To find the biaxial strain in the (0001) plane that brings the volume per atom of CuAuSn2 (R3) to 20.199 Å³, within a tolerance of 0.040 Å³, a sequence of PET-OMAD-S calculations was run with UPET 0.3.1. Calculations are available only at -1, 0, +1 and +2 %, so the answer has to be drawn from these settings.

Starting at 0 %, one obtains 20.441 Å³. The result so far was too high, and since stretching a crystal usually gives it more volume, the next run used -1 %, which gave 20.206 Å³. Since this meets the target of 20.199 Å³ within the tolerance, the search ended here, having required two runs in all.